### Tuning the volume per atom of Ti (hcp) by biaxial strain in the (0001) plane

The aim is to find the biaxial strain in the (0001) plane at which Ti (hcp) has a volume per atom of 16.19 Å³, to within 0.02 Å³. The runs use PBEsol in VASP. Only the settings -2.4, -1.6, -0.8 and 0 % are available, so the search is limited to these values.

First setting: 0 %. Result: 16.63 Å³. The value so far is too high. Since stretching a crystal usually gives it more volume, we move to -1.6 %, which gives 16.33 Å³. A straight line through the last two runs reaches the target at about -2.35 %. The nearest available setting is -2.4 %, which gives 16.19 Å³. The value lies within the tolerance of the target, so no further runs are needed.